One candidate at a time, PBE calculations in VASP are used to find which of 9 crystals that contain nitrogen reaches a volume per atom of 10.3 Å³, to within 0.1 Å³. Already available for all candidates is the mean atomic mass:

```
candidate	structure	mean atomic mass (u)
TiSiN	I4_1md	30
Zr2Ta3C2N3	I4mm	79
AlBN2	P3m1	16
SiGe4SnN8	I-4	39
Lu2Sc3N5	Immm	55
Ti2CN	Imm2	30
Ti2MoN3	P-3m1	39
CdGeBiN	P3m1	102
Mg2GeSnN4	Pc	37
```

For crystals that contain nitrogen, a higher mean atomic mass has mostly been found together with a larger volume per atom in earlier results. The next candidate was selected on this basis.

1. For Zr2Ta3C2N3, taken first, the volume per atom is found to be 11.6 Å³.
2. Too high. Next is Lu2Sc3N5, whose mean atomic mass is lower (55 u). Result: 12.3 Å³.
3. Departure from the rule of thumb at Lu2Sc3N5: the result moved away from the target. More than the mean atomic mass is involved. The search is continued. Since the result is too high, SiGe4SnN8 follows, its mean atomic mass being lower at 39 u. It gives 11.9 Å³.
4. Above target, hence a candidate with a lower mean atomic mass: Ti2CN (mean atomic mass 30 u) gives 10.3 Å³.

This result meets the target of 10.3 Å³, so the crystal sought has been found, after four runs.